At which pressure does the density of states near the Fermi level of NbW (CsCl type) come to 0.56 states/eV per atom, within 0.01 states/eV per atom? This is determined here with PBE calculations carried out in GPAW. Runs can be carried out only at 0, 4, 8 and 16 GPa, so the answer has to be found among these settings.

The initial run is made at 0 GPa and gives 0.62 states/eV per atom.

With the first run at an extreme setting and its value too high, all remaining choices lay on one side. Of these, 4 GPa was taken next. Its result was 0.59 states/eV per atom.

By a linear estimate from the two most recent runs, the target lies at about 8.0 GPa. The calculation at the nearest available setting, 8 GPa, gives 0.57 states/eV per atom.

The value now agrees with the target of 0.56 states/eV per atom within the tolerance, and the search is complete after three runs.